### Thickness of a film with (11-20) faces needed for a chosen minimum direct gap in Mg3HgSeS3 (P3m1)

This search finds the thickness of a film with (11-20) faces for which the minimum direct gap of Mg3HgSeS3 (P3m1) equals 2.0 eV within 0.1 eV. Calculations: WC, SIESTA. Geometries were taken from an earlier relaxation with PBE. Calculations exist for 4.1, 6.2, 8.3 and 10.3 Å and for no other settings.

First run: 8.3 Å, giving 2.2 eV. The value is too high, but the direction is not yet known. A second run at 6.2 Å gives 2.3 eV. That moved away from the target. The next run is on the other side, at 10.3 Å. It gives 2.0 eV. That matches 2.0 eV within the tolerance, and the search is done.